Using MACE-MPA-0 in MACE, we look for the share of In replaced by Ga at which In4Sb3P (Cm) reaches a volume per atom of 27.4 Å³, allowing a deviation of 0.3 Å³. It is worth keeping in mind that the runs are limited to a fixed set of settings, namely 0, 25, 50, 75 and 100 %.

We start at 0 % and obtain 33.5 Å³. Since the first run, made at the end of the range, gave a value that was too high, every setting that could lower it lies on the same side. We take 25 % next and find 32.0 Å³. The change was in the right direction, yet too small. Going further, to 50 %, gives 30.4 Å³. The linear estimate from the last two runs is about 97 %. The nearest available setting is 100 %, and there the value is 27.3 Å³. The result therefore meets the target of 27.4 Å³ within the tolerance, and we end the search.